To find an ionisation energy of 4.1 eV, within 0.1 eV, among 11 films with (001) faces that contain oxygen, we calculate the ionisation energy of single candidates in turn, with PBEsol in VASP 6.6.1.

For each candidate, the table lists the mean nearest-neighbour distance from earlier calculations.

\begin{tabular}{lrrr}
\hline
candidate & crystal structure & film & mean nearest-neighbour distance (Å) \\
\hline
Mg2Cd3O5(001) & – & 12 Å, Mg at the surface & 2.1965 \\
BeO(001) & P4\_2/mnm & 8.1 Å & 1.5777 \\
In2O3(001) & C2/m & 6.6 Å & 2.1494 \\
NbNO(001) & P2\_1/c & 10.2 Å & 1.9468 \\
NaClO4(001) & Cmcm & 7.1 Å & 1.6048 \\
Li2CO3(001) & C2/c & 8.4 Å & 1.4870 \\
KBrO4(001) & I4\_1/a & 9.8 Å & 1.8341 \\
LiGaO2(001) & P4\_12\_12 & 6.4 Å & 1.8206 \\
Ba2ZnO3(001) & C2/c & 6.2 Å & 2.1332 \\
CaO(001) & rock salt & 9.6 Å & 2.3379 \\
Zr3Hf2O10(001) & – & 8 Å, Hf at the surface & 1.9922 \\
\hline
\end{tabular}

To choose the next candidate, we use a trend seen in earlier results for films with (001) faces that contain oxygen: where the mean nearest-neighbour distance is larger, the ionisation energy is mostly lower.

First we calculate NaClO4(001) and find 7.6 eV.

Too high, then, and so the next candidate should have a larger mean nearest-neighbour distance. We take CaO(001) (2.3379 Å) and find 4.1 eV.

This value is within the tolerance, so this crystal is the one we wanted.